For Ba2TiSnO6 (Fm-3m), we search for the biaxial strain in the (001) plane that brings the volume per atom to 13.40 Å³, allowing a deviation of 0.04 Å³. All runs use PBE in VASP. Only the following settings are available for runs: -2, -1, 0, +1 and +2 %.

A first calculation at 0 % yields 13.77 Å³. Because stretching a crystal usually gives it more volume, a result that is too high points toward -2 %. Running at -2 %, we obtain 13.42 Å³. This result is close enough to the target of 13.40 Å³, and we stop here after two runs.